We wanted to find the biaxial strain in the (0001) plane at which Pb2TeS (R-3m) had a density of 7.68 g/cm³, give or take 0.01 g/cm³. For that we ran PET-OMat-S in UPET 0.3.1. Only the settings -1.5, 0, +1.5 and +3 % are admissible for the calculations.

We opened with a run at +1.5 %. It returned 7.58 g/cm³.

At this point the value was too low. We knew that stretching a crystal usually lowers its density, so we moved to 0 %, which gave 7.68 g/cm³. This result was close enough to the target of 7.68 g/cm³, and the search ended after two runs.